### Screening crystals that contain magnesium by band gap

Which of 10 crystals that contain magnesium has a band gap of 1.52 eV, within 0.09 eV? We calculate the band gap for one candidate at a time, using AM05 in SIESTA.

The table below lists the volume per atom of each candidate. These values come from earlier calculations.

| candidate | volume per atom (Å³) |
|---|---|
| MgPd3 (Cu3Au type) | 14.8 |
| MgZr2N3Cl (P4/mmm) | 13.6 |
| Mg2Zn3O5 (Imm2) | 12.0 |
| BaMgHfTiO6 (F-43m) | 12.9 |
| MgZnO2 (Pmc2_1) | 12.0 |
| CaMg (R-3m) | 31.9 |
| Mg2Sn (antifluorite) | 25.9 |
| MgZnO2 (R-3m) | 9.6 |
| Mg3ZnSe4 (P-43m) | 25.7 |
| LiMg (CsCl type) | 20.0 |

I used a trend from earlier results for crystals that contain magnesium. In these, a larger volume per atom mostly comes with a smaller band gap.

The first candidate is CaMg. Its band gap comes out as 0.00 eV. This is too low. So we pick a crystal with a smaller volume per atom: LiMg, with 20.0 Å³. It gives 0.00 eV. Since the result is too low, we look for a smaller volume per atom. MgZnO2 (R-3m) has 9.6 Å³. Its result is 2.60 eV. Fitting a straight line to the last two results, we expect the target at a volume per atom of about 13.9 Å³. The best match left is MgZr2N3Cl, with 13.6 Å³. This gives 0.00 eV. The value is too low, so the next crystal needs a smaller volume per atom. We try Mg2Zn3O5 (12.0 Å³) and get 1.56 eV. This result is within the tolerance, so the search is over. This is the crystal we wanted.